For Be2AlGaIr4 (R-3m), we look for the biaxial strain in the (0001) plane that gives a density of 14.560 g/cm³ within 0.020 g/cm³, using PET-OMat-S calculations in UPET. Runs are possible only at -1.6, -0.8, 0, +0.8 and +1.6 %, and the search therefore stays within this set.

We begin with a run at -0.8 %. It gives 14.689 g/cm³. So far the value is too high. We know that stretching a crystal usually lowers its density. The next run therefore uses +0.8 % and returns 14.441 g/cm³. A straight line through the last two runs reaches the target at about +0.03 %. The nearest available setting is 0 %, and it gives 14.569 g/cm³. With this result inside the tolerance around the target of 14.560 g/cm³, the search concludes after three runs.